### Tuning the volume per atom of Ba4SrZr5O15 (Cmmm) by biaxial strain in the (001) plane

The question addressed here is what biaxial strain in the (001) plane gives Ba4SrZr5O15 (Cmmm) a volume per atom of 15.231 Å³, allowing a deviation of 0.030 Å³. It is answered by calculations with PET-MAD-S 1.6 in UPET 0.3.1. Results can be obtained at 0, +0.75, +1.5 and +2.25 %, but not at intermediate or further settings.

At 0 %, the initial calculation yields 14.720 Å³. The result up to this point is too low. Given that stretching a crystal usually gives it more volume, the setting +1.5 % is taken next, and it gives 15.062 Å³. Fitting a straight line to the two most recent points suggests about +2.24 %. The closest setting that can be used is +2.25 %, where the result is 15.237 Å³. The tolerance is satisfied with this run, which concludes the search after three runs.